A survey of crystals that contain strontium for a prescribed elastic constant C33

The aim here is to identify, among 11 crystals that contain strontium, a crystal whose elastic constant C33 equals 91 GPa within 7 GPa. Candidates are calculated one after another with PET-OMat-S in UPET.

For each candidate, the mean nearest-neighbour distance has been determined in earlier calculations. These values are collected below.

| candidate | mean nearest-neighbour distance (Å) |
|---|---|
| SrY2Si2 (P4mm) | 2.87 |
| Sr2VGaO6 (P4/mmm) | 2.06 |
| SrTi2Si2 (P4mm) | 2.61 |
| RbKSr6 (P-6m2) | 4.29 |
| SrGaNO2 (P4/mmm) | 2.16 |
| SrAl2Ag (P4/mmm) | 2.95 |
| Sr3VMnO8 (R3m) | 1.90 |
| SrHfSb6 (P4/mmm) | 3.22 |
| SrLi2PbH6 (P4/mmm) | 2.04 |
| SrYFe2O5 (P4/mmm) | 2.13 |
| SrFeSnAsO6 (R3) | 2.01 |

For crystals that contain strontium, earlier results suggest that a larger mean nearest-neighbour distance usually accompanies a lower elastic constant C33, and the candidates are chosen with this in mind.

For Sr2VGaO6, the first candidate, the calculation yields 223 GPa. This result is too high, so a crystal with a larger mean nearest-neighbour distance is taken next: SrHfSb6, with a mean nearest-neighbour distance of 3.22 Å. It gives 71 GPa. A linear estimate from the last two results suggests a mean nearest-neighbour distance of roughly 3.07 Å. Among the candidates left, SrAl2Ag (2.95 Å) is nearest, and its calculation yields 93 GPa. This crystal is therefore the one sought, and the search ends.